**Exercise: the strain along [010] under uniaxial stress that gives Al3GaAs2P2 (Pm) a chosen band gap**

Exercise: at which strain along [010] under uniaxial stress does the band gap of Al3GaAs2P2 (Pm) reach 1.02 eV, within 0.02 eV? Calculations with PBEsol+SOC in GPAW answer this. Before these calculations, the crystal structures were relaxed with r2SCAN. The available settings are limited to -4.5, -3, -1.5 and 0 %.

The first run, at 0 %, gives 1.27 eV. Since the first run sat at the end of the range and came out too high, the search can move in one direction only. Step: -3 %, giving 1.01 eV. This lies within the tolerance, so the search ends after two runs.